We search for the biaxial strain in the (001) plane at which the band gap of Li3PO4 (Pnma) reaches 6.000 eV within 0.009 eV, computing each run with PBEsol in Quantum ESPRESSO. Runs are possible only at -3, -2, -1 and 0 %, and the search therefore stays within this set.

We start at 0 % and obtain 5.869 eV. The value from the first run is too low. That run used an extreme setting, so the search moves to the one side left open and tries -1 %. The result is 5.940 eV. A linear estimate from the last two runs places the target near -1.8 %. We run at -2 %, the closest setting available, and obtain 6.000 eV. This is close enough to the target of 6.000 eV, and the protocol ends after three runs.